**Dependence of the density of Si5Ge (Pmma) on pressure, with a search for a set value**

At which pressure the density of Si5Ge (Pmma) reaches 2.899 g/cm³, within 0.009 g/cm³, is determined below by a series of SevenNet-0 calculations in SevenNet. The available runs are restricted to the settings 0, 1.5, 3 and 4.5 GPa.

The search starts at 0 GPa, where the result is 2.825 g/cm³. It is known that pressure raises the density. With the present value too low, the appropriate next setting is 1.5 GPa, and it gives 2.873 g/cm³. From the last two runs, a linear estimate puts the target at approximately 2.3 GPa. The next run is therefore at 3 GPa, the nearest setting available, and gives 2.916 g/cm³. Neither 1.5 GPa nor 3 GPa, which are neighbours among the available settings, gives a result within the tolerance, although the target of 2.899 g/cm³ lies between them. The nearest is 3 GPa with 2.916 g/cm³. Interpolating linearly, the target would be reached at about 2.4 GPa.